Selecting a crystal from films that contain gallium by its band gap

Which of 13 films that contain gallium has a band gap of 0.55 eV, to within 0.09 eV? To answer this, the band gap is calculated candidate by candidate with LDA, using CP2K. The following table lists the mean nearest-neighbour distance of each candidate, as known from earlier calculations.

\begin{tabular}{lrrr}
\hline
candidate & crystal structure & film & mean nearest-neighbour distance (Å) \\
\hline
AlGa4Sb5(100) & Imm2 & 6.5 Å & 2.62 \\
ZrGa3(100) & – & 10 Å, Ga at the surface & 2.69 \\
GaIn2P3(010) & Imm2 & 12.1 Å & 2.41 \\
GaInP2(11-20) & R3m & 7.9 Å & 2.30 \\
Zr5Ga9Cd6(100) & – & 10 Å, Cd at the surface & 2.78 \\
GaIn2As3(010) & Imm2 & 12.6 Å & 2.50 \\
Y2Al4Ga3N9(010) & – & 14 Å, Y at the surface & 1.92 \\
Al2GaN3(010) & – & 14 Å, Al at the surface & 1.86 \\
GaTlAsP(11-20) & R3m & 6.2 Å & 2.41 \\
GaP(110) & zinc blende & 5.8 Å & 2.32 \\
GaSb(110) & zinc blende & 8.6 Å & 2.61 \\
AlGaCu2O4(10-10) & P-3m1 & 10.1 Å & 1.85 \\
Ga2O3(0001) & R-3c & 9.0 Å & 1.87 \\
\hline
\end{tabular}

The choice of candidate follows a trend seen in earlier results for films that contain gallium: where the mean nearest-neighbour distance is larger, the band gap is mostly smaller. The calculation for Zr5Ga9Cd6(100), the first candidate, yields 0.00 eV. Since the result lies below the target, we turn to a crystal with a smaller mean nearest-neighbour distance, namely GaSb(110) at 2.61 Å. It gives 0.51 eV. Since the value falls inside the tolerance, the search ends here with this crystal as the one sought.